Among 10 crystals of two elements, one with a density of 5.5 g/cm³, within 0.3 g/cm³, was sought. Each candidate was calculated in turn with PBE in the unnamed code.

For all candidates the mean atomic mass was known in advance:

| candidate | structure | mean atomic mass (u) |
|---|---|---|
| P3O2 | P-3m1 | 24.98 |
| K3Sc | I4/mmm | 40.56 |
| TiB2 | P4/mmm | 23.16 |
| Ag3B | P-6m2 | 83.61 |
| AlCu2 | P6/mmm | 51.36 |
| TaPb | CsCl type | 194.07 |
| ZrP3 | Cu3Au type | 46.04 |
| CoGe | C2/m | 65.78 |
| Cs2Br3 | R-3c | 101.11 |
| LiV | P4/mmm | 28.94 |

For crystals of two elements, a higher mean atomic mass had mostly gone with a higher density in earlier results, and this was used to decide which candidate to try.

The first candidate was LiV, with a density of 3.4 g/cm³. The result was too low. Next came AlCu2, with a higher mean atomic mass of 51.36 u, which gave 6.6 g/cm³. From the last two results, a linear estimate placed the target near a mean atomic mass of 43.65 u. The candidate closest to this, ZrP3 with 46.04 u, gave 4.7 g/cm³. Across three runs, the best result was 4.7 g/cm³, obtained for ZrP3. The results and the rule guiding the search indicated that the wanted crystal should have a mean atomic mass between 46.04 u and 51.36 u. Since no untried candidate lay in that range, the search was ended there.